Here is the question. At which pressure does the mean nearest-neighbour distance of TaCuAg2Te4 (P-42m) reach 2.56 Å, within 0.01 Å? We answer it with HSE06 calculations in VASP 6.6.1. The catch is that runs exist for 0, 1.5, 3 and 6 GPa and for nothing in between.

We start at 0 GPa. The result is 2.65 Å. The value came out too high. What we know is that pressure usually brings the atoms closer together. So 3 GPa is the sensible next step. It gives 2.60 Å.

Use the last two points for a linear estimate. That gives about 5.4 GPa. The available setting nearest to it is 6 GPa, with 2.57 Å. That result falls inside the tolerance. The search ends here, with three runs in total.